Calculations with r2SCAN in the unnamed plane-wave code were run for LiOsO3 (R-3c) to find the biaxial strain in the (0001) plane giving an in-plane stress of -4.4 GPa, within 0.9 GPa. The available settings were -3, -1.5, +1.5 and +3 %, and no runs were made at other values.

At -3 %, the first calculation gave -9.8 GPa. So far the value had been too low. It is established that more stretching needs more tensile stress, so -1.5 % was chosen for the next run, and it gave -4.7 GPa. That result was close enough to -4.4 GPa, so the search stopped after two runs.